## Setting the volume per atom of SiGe (zinc blende) through the biaxial strain in the (001) plane

For SiGe (zinc blende), the biaxial strain in the (001) plane is sought at which the volume per atom equals 22.312 Å³ within a tolerance of 0.030 Å³. The calculations use PBE in CP2K 2026.2. At settings other than -1, -0.5, 0, +0.5 and +1 %, no runs could be done.

A first run is made at 0 %. It gives 22.008 Å³. It is known that stretching a crystal usually gives it more volume. With the current value too low, the search therefore moves to +0.5 %, where the result is 22.150 Å³.

By a linear estimate based on the last two runs, the target lies at about +1.07 %. The next run is therefore at +1 %, with the result 22.291 Å³. With this value the tolerance is met, and the search is complete.